# Biaxial strain in the (001) plane at which ZrO2 (P4_2/nmc) attains the wanted minimum direct gap

At which biaxial strain in the (001) plane does the minimum direct gap of ZrO2 (P4_2/nmc) come to 3.92 eV, within 0.03 eV? This is answered by rVV10 calculations carried out in Quantum ESPRESSO. Runs are restricted to 0, +1, +2 and +3 %, and no other settings can be used.

Starting at +3 %, the result is 3.50 eV. With the end of the range already tried and found too low, the remaining settings all lay on one side. Of these, +1 % was chosen next. It gave 3.91 eV. This is within the tolerance, and the search ends.